## On the share of P replaced by As required for a given lattice parameter a of GaP (zinc blende)

The aim was a lattice parameter a of 5.6014 Å for GaP (zinc blende), to within 0.0100 Å, by adjusting the share of P replaced by As. The calculations used PBE in VASP. Please keep in mind that only 0, 25, 50, 75 and 100 % can be computed. Intermediate settings are not accessible.

At 0 %, the calculation gives 5.5036 Å. With the first run at the end of the available range giving a value that is too low, all remaining settings lie on one side of it. Of these, 25 % is tried next and gives 5.5632 Å.

A straight line through the last two runs reaches the target at about 41 %. The nearest available setting is 50 %, which gave 5.6236 Å. Between 25 % and 50 %, two adjacent settings, the result passes the target of 5.6014 Å, but neither lies within the tolerance. The search therefore concludes without a match. The nearest result is that of 50 %, at 5.6236 Å, and a straight line between the two results suggests the target would be reached at approximately 41 %.

All of the runs discussed so far are collected in the following table, in the sequence in which they were performed.

```
share replaced (%)   a (Å)
0                   5.5036
25                  5.5632
50                  5.6236
```